The question here is which of 11 aluminium vacancies has a defect formation energy of 9.76 eV, within 0.40 eV. The defect formation energy is calculated for one candidate at a time with SevenNet-0 in SevenNet. As a starting point, the workflow draws on earlier calculations of the outward shift of the neighbours, listed here for every candidate.

| candidate | crystal structure | defect | mean outward shift of neighbours (Å) |
|---|---|---|---|
| Al2InAs2P | Imm2 | Al vacancy (next to 2 As and 2 P), cell of 29 atoms | -0.22 |
| AlGaO3 | R32 | Al vacancy, cell of 39 atoms | 0.18 |
| Zn2Al3GaO8 | Cm | Al vacancy (site 2 of 3), cell of 27 atoms | 0.25 |
| Hf2AlW2C3 | P-3m1 | Al vacancy, cell of 47 atoms | 0.03 |
| AlInAsP | Cm | Al vacancy (next to 1 As and 3 P), cell of 35 atoms | -0.19 |
| MgAl2O4 | spinel | Al vacancy, cell of 27 atoms | 0.22 |
| CsAlO2 | Fd-3m | Al vacancy, cell of 31 atoms | 0.15 |
| ZnAl4CdO8 | F-43m | Al vacancy, cell of 27 atoms | 0.23 |
| Al2CO | P-6m2 | Al vacancy (next to 3 C and 2 O), cell of 31 atoms | 0.09 |
| Al | fcc | Al vacancy, cell of 26 atoms | -0.02 |
| Mg3Al2O6 | R3m | Al vacancy (6-fold site), cell of 43 atoms | 0.29 |

Earlier results for aluminium vacancies indicate that a larger outward shift of the neighbours mostly goes with a higher defect formation energy, and the workflow uses this to choose among the candidates.

The first candidate is the Al vacancy in Al2CO, whose defect formation energy comes out as 4.68 eV.

Since the result lies below the target, a crystal with a larger outward shift of the neighbours is taken next: the Al vacancy in Mg3Al2O6, at 0.29 Å, which gives 9.79 eV.

The result matches the target of 9.76 eV within the tolerance, so the search stops with this crystal.